At which pressure does the minimum optical phonon frequency of Ir (hcp) reach 142.4 cm⁻¹? A deviation of 0.8 cm⁻¹ is allowed. The runs use PBEsol in ABINIT 10.8.3. The settings at which a calculation may be performed are restricted to 0, 5, 10, 15 and 20 GPa.

The first run is at 0 GPa. It gives 123.4 cm⁻¹.

The first value was too low. It came from a setting at the end of the range. Every other setting lies on the same side. We try 10 GPa and get 137.1 cm⁻¹.

A linear estimate from the last two runs points to about 13.9 GPa. The run at 15 GPa is the nearest possible. Its value is 140.5 cm⁻¹.

A straight line through the last two runs reaches the target at about 17.8 GPa. The nearest available setting is 20 GPa. It gives 142.4 cm⁻¹.

The value is close enough to the target. No further runs are needed.

The table shows each run in turn. The first row is the first run made.

| pressure (GPa) | min. optical phonon at Γ (cm⁻¹) |
|---|---|
| 0 | 123.4 |
| 10 | 137.1 |
| 15 | 140.5 |
| 20 | 142.4 |